The task is to find the pressure at which ScAlGaInAs4 (Pm) has a band gap of 2.14 eV, within 0.01 eV. The runs use PBE0 in VASP 6.6.1. All structures come from an earlier relaxation with r2SCAN, a different method. Results can be obtained for 0, 0.5, 1 and 2 GPa, and for no other settings.

A first calculation at 2 GPa yields 2.16 eV. At the outermost setting the value was already too high. The remaining settings therefore all lie on one side, and 0.5 GPa comes next, giving 2.07 eV. The target lies between the results at 0.5 GPa and 2 GPa, so 1 GPa, between the two, comes next and gives 2.10 eV. The target of 2.14 eV lies between the results for 1 GPa and 2 GPa, which are neighbouring settings, but neither result is within the tolerance. The closest is 2 GPa, with 2.16 eV. A straight line between the two results reaches the target at about 1.67 GPa.